### Workflow record: volume per atom of Sr2ZnMoO6 (Fm-3m) controlled by pressure

Runs with PET-MAD-S 1.6 in UPET were made to find the pressure at which Sr2ZnMoO6 (Fm-3m) had a volume per atom of 11.989 Å³, within 0.040 Å³. The workflow allowed runs at 0, 2.5, 5 and 7.5 GPa and at no other settings.

At 0 GPa, the first run gave 12.451 Å³. The current value was too high, and pressure lowers the volume per atom. Accordingly, 5 GPa was chosen as the next setting. Its run gave 12.051 Å³. The change was in the right direction but too small. A run further on, at 7.5 GPa, gave 11.876 Å³. The target of 11.989 Å³ fell between the results of 5 GPa and 7.5 GPa, two neighbouring settings, and neither result was within the tolerance. The search therefore ended without a match. Of the two, 5 GPa came closest, with 12.051 Å³. Interpolating linearly between the two results gave an estimate of about 5.9 GPa for the target.